### Finding the biaxial strain in the (001) plane at which VRuO4 (Cmmm) reaches a target mean nearest-neighbour distance

We look for the biaxial strain in the (001) plane that brings the mean nearest-neighbour distance of VRuO4 (Cmmm) to 1.9401 Å (tolerance 0.0010 Å), using PBE in VASP 6.6.1. Runs are possible only at -1, 0, +1 and +2 %.

We start at 0 % and get 1.9228 Å. With the value too low, the search turns to +2 %, because stretching a crystal usually moves its atoms apart. The run gives 1.9404 Å. That is within the tolerance. The search ends after two runs. The runs, interpolated, place exactly 1.9401 Å at roughly +1.97 %.